For Si2Ge2SnC (P3m1), we want to find the biaxial strain in the (0001) plane at which the in-plane stress comes to −5.1 GPa, within 0.5 GPa. We answer this with calculations using r2SCAN in VASP 6.6.1. It helps to know from the start that runs are possible only at -2, -1, +1 and +2 % and at no setting in between.

The search starts at +1 %, where the result is 2.2 GPa. Let us use what we know from physics. The current value is too high, and more stretching needs more tensile stress. That points us toward −1 %, and the calculation gives −2.4 GPa. The last two runs define a straight line, and that line reaches the target near −2.2 %. The closest setting on offer is −2 %. It gives −5.0 GPa. Because this is within the tolerance, the search is finished after three runs.